# Finding the biaxial strain in the (001) plane that gives La4ZnAs4O (P-43m) a chosen mean nearest-neighbour distance

The question is which biaxial strain in the (001) plane brings the mean nearest-neighbour distance of La4ZnAs4O (P-43m) to 2.4281 Å, within 0.0020 Å. Calculations with PBEsol in VASP 6.6.1 answer it. The set of possible settings is limited to -3, -1.5, 0, +1.5 and +3 %.

At 0 %, the first result is 2.4192 Å. So far the result is too low. Since stretching a crystal usually moves its atoms apart, the next setting is +1.5 %. It gave 2.4294 Å. This meets the target of 2.4281 Å within the tolerance. The search stops after two runs. By interpolation, the setting for exactly 2.4281 Å is about +1.31 %.